Search log for InAgO2 (R-3m): which share of In replaced by Bi gives a volume per atom of 16.44 Å³, with a tolerance of 0.20 Å³? Each point is a PBE calculation in the unnamed plane-wave code. Only 0, 33.3, 66.7 and 100 % are available as settings for the runs.

At 100 %, the first calculation returns 18.95 Å³. With the starting run at the edge of the range and its value too high, all remaining candidates lie on one side. Result for 33.3 %: 16.44 Å³. The result at 33.3 %, 16.44 Å³, lies within the tolerance, so the search stops here after two runs.